Share of Si replaced by Ge and the density of Si (I4/mmm): locating a target value

We want the density of Si (I4/mmm) to be 3.013 g/cm³, within 0.100 g/cm³. The question is which share of Si replaced by Ge gives this. Calculations with r2SCAN in VASP answer it. A calculation is possible at 0, 25, 62.5, 87.5 and 100 %, but at no other setting.

At 0 %, the first calculation gives 2.197 g/cm³. The first run used a setting at one end of the range, and its value is too low. Only settings on one side remain. The next run uses 25 %. It gives 2.981 g/cm³. That is within the tolerance, and no further run is needed.